Search over share of Ga replaced by In for a target lattice parameter b of Ga3AlN4 (Pmc2_1)

The aim was to find the share of Ga replaced by In at which the lattice parameter b of Ga3AlN4 (Pmc2_1) reached 11.054 Å, within 0.050 Å. Each run was a MACE-MPA-0 calculation in MACE. Only 0, 50, 83.3 and 100 % were available as settings for the runs.

At 50 %, the first result was 11.519 Å.

The value was above the target. With only one run the direction was unknown, so a second run followed at 83.3 %, giving 11.858 Å.

A linear estimate from the last two runs put the target at about 4 %, so the next run was at 0 %, the closest setting available. It gave 11.041 Å.

That value was close enough to 11.054 Å, and the search stopped there, having taken three runs.

The table below gives the full list of runs described above, ordered as they were made.

\begin{tabular}{lr}
\hline
share replaced (\%) & b (Å) \\
\hline
50 & 11.519 \\
83.3 & 11.858 \\
0 & 11.041 \\
\hline
\end{tabular}